### Selecting a candidate by density from crystals that contain selenium

To find which of 8 crystals that contain selenium reaches a density of 5.88 g/cm³ (within 0.10 g/cm³), candidates were run one by one with PET-OMat-S in UPET 0.3.1.

Each candidate's mean atomic mass is available beforehand, as listed here.

```
candidate    structure  mean atomic mass (u)
GaSe         NiAs type                 74.35
In8Te6SeS         Cmm2                112.20
MgCd2Se3        Cmc2_1                 81.01
Pb4Se5S3            Cm                109.99
Pb4TeSe2S       P4/mmm                143.30
ZnCu2SnSe3S         P1                 72.52
ZnCd2Te2Se        P3m1                104.06
HgPbSeS         P4/mmm                129.71
```

As earlier results for crystals that contain selenium show, a higher mean atomic mass usually means a higher density. Candidates are chosen with this in mind.

The first candidate is HgPbSeS, and its density comes out as 8.30 g/cm³.

Too high. Moving to a lower mean atomic mass, the next candidate is MgCd2Se3 (81.01 u), which gives 4.66 g/cm³.

From the last two results, a linear estimate calls for a mean atomic mass of roughly 97.33 u. Next is ZnCd2Te2Se, with 104.06 u, returning 5.42 g/cm³.

Drawing a straight line through the last two points places the target near a mean atomic mass of 118.01 u. In8Te6SeS (112.20 u) is nearest among those left and gives 5.73 g/cm³.

After four runs, the search ends without a candidate. The guiding rule and the data collected place the required mean atomic mass between 112.20 u and 129.71 u, and no remaining untried candidate lies there. Closest result: In8Te6SeS, with 5.73 g/cm³.